The search is for a crystal among 10 crystals that contain tin whose elastic constant C11 is 75.40 GPa within 9.00 GPa. Calculations with MACE-MPA-0 in MACE are done for one candidate at a time. Earlier calculations provide mean nearest-neighbour distance for all candidates, as summarised below.

| candidate | mean nearest-neighbour distance (Å) |
|---|---|
| CsKSnCl6 (F-43m) | 2.75 |
| SnC (P6_3mc) | 2.19 |
| CaLi4HgSn2 (R-3m) | 2.85 |
| CuAgSnBi (P3m1) | 2.74 |
| CaSn2PbO6 (P4/mmm) | 2.20 |
| SrAu2SnO4 (P-3m1) | 2.09 |
| CoAuSn (I4/mmm) | 2.67 |
| TiMn2SnO6 (R3) | 2.03 |
| Mg2Zn2Ge3SnO12 (R3) | 1.95 |
| SrSn2PbO6 (Fm-3m) | 2.23 |

Previous results on crystals that contain tin were used as a guide. For these, a larger mean nearest-neighbour distance has mostly been accompanied by a lower elastic constant C11.

The search begins with TiMn2SnO6. Its elastic constant C11 comes out as 279.82 GPa. This is too high, so a crystal with a larger mean nearest-neighbour distance is taken next: CoAuSn, with a mean nearest-neighbour distance of 2.67 Å. It gives 129.68 GPa. To bring the result down, CaLi4HgSn2 was tried, having a larger mean nearest-neighbour distance of 2.85 Å. It gives 65.17 GPa. A straight line through the last two results puts the target at a mean nearest-neighbour distance of about 2.82 Å. Of the remaining candidates, CsKSnCl6 comes nearest (2.75 Å), and it gives 12.83 GPa. Against expectation from mean nearest-neighbour distance, the result for CsKSnCl6 is further off. Thus mean nearest-neighbour distance is not all that counts, and the search proceeds. To bring the result up, CuAgSnBi was tried, having a smaller mean nearest-neighbour distance of 2.74 Å. It gives 72.40 GPa. The result lies within tolerance, so this is the crystal being searched for.